The aim of this search is to find the share of O replaced by N at which the lattice parameter a of Si2GeO6 (C2) reaches 9.1538 Å, within 0.0800 Å. The question is answered with MACE-MPA-0 calculations in MACE. For this question, the available settings are 0, 2.78, 4.17 and 16.67 %. Runs at any setting in between cannot be made.

Starting at 16.67 %, the calculation returns 9.3007 Å. The search began at one of the two extreme settings, and the value obtained there was too high. This leaves only the settings on a single side as options, and 2.78 % was run next. It gave 8.8685 Å. The runs at 2.78 % and 16.67 % fall on either side of the target, and so 4.17 %, lying between them, is chosen next. It yields 8.8851 Å. The closest result is that of 16.67 %, with 9.3007 Å. It belongs to one of the two neighbouring settings 4.17 % and 16.67 %, whose results enclose the target of 9.1538 Å without either falling within the tolerance. A straight line between them reaches the target at about 12.3 %.